SnSe (single layer): finding the right biaxial strain in its plane for a target maximum zone-centre phonon frequency without LO shift

At which biaxial strain in its plane does the maximum zone-centre phonon frequency without LO shift of SnSe (single layer) come to 196.57 cm⁻¹, give or take 0.50 cm⁻¹? We answer this with PBE runs in VASP. The available settings are limited to 0, +1.2, +2.4 and +4.8 %, and the answer must be sought among these.

First run at +4.8 %: 202.46 cm⁻¹. Since the first run already used an extreme setting and its value was too high, the search can only move one way. +2.4 % is next and gives 198.26 cm⁻¹. A straight line through the last two runs hits the target at about +1.4 %. The nearest available setting is +1.2 %, which gives 196.24 cm⁻¹. Close enough to 196.57 cm⁻¹, so we're done.